Tuning the density of ZnCd3Te4 (P-43m) by share of Te replaced by Se

Using Quantum ESPRESSO 7.5 with PBE, we search for the share of Te replaced by Se giving ZnCd3Te4 (P-43m) a density of 5.304 g/cm³, within 0.009 g/cm³. Only the settings 0, 25, 50, 75 and 100 % are available for runs.

At 25 %, the first result is 5.455 g/cm³. The value is above the target. With only one point, the direction is unclear, so we try 0 % and get 5.480 g/cm³. The last step did not help, so the other side is tried at 75 %, giving 5.361 g/cm³. Going further in the same direction, 100 % returns 5.308 g/cm³. The target of 5.304 g/cm³ is thus met within the tolerance after four runs.